A search of crystals that contain tin for a given minimum direct gap

Which of 8 crystals that contain tin reaches a minimum direct gap of 0.72 eV, within 0.03 eV? Candidates are calculated one after another with PBE+D3(BJ) in Quantum ESPRESSO.

Candidates and their mean atomic mass, known beforehand:

\begin{tabular}{lrr}
\hline
candidate & structure & mean atomic mass (u) \\
\hline
SiSnC2 & I-42d & 42.7 \\
HgSnS3 & R-3 & 83.1 \\
ZnSnS3 & R-3 & 56.1 \\
ZnSnS2 & Cm & 62.1 \\
MgSn3O4 & P4mm & 55.6 \\
GeSnSe2S2 & Pm & 68.9 \\
GeSnP2 & R3m & 63.3 \\
CdSn5O6 & Cm & 66.8 \\
\hline
\end{tabular}

Earlier results for crystals that contain tin mostly pair a higher mean atomic mass with a smaller minimum direct gap. The next candidate is chosen on that basis.

The search starts with GeSnSe2S2: minimum direct gap is 0.35 eV. The result is below target. Next is ZnSnS2, with a lower mean atomic mass of 62.1 u, giving 1.36 eV. From a straight line through the last two points, the target lies at a mean atomic mass of roughly 66.4 u. CdSn5O6, with 66.8 u, comes closest and gives 1.30 eV. Search closed without a match after three runs. The results so far and the search rule indicate that the wanted crystal should have a mean atomic mass between 66.8 u and 68.9 u. None of the untried candidates falls in that interval. Closest result: GeSnSe2S2, at 0.35 eV.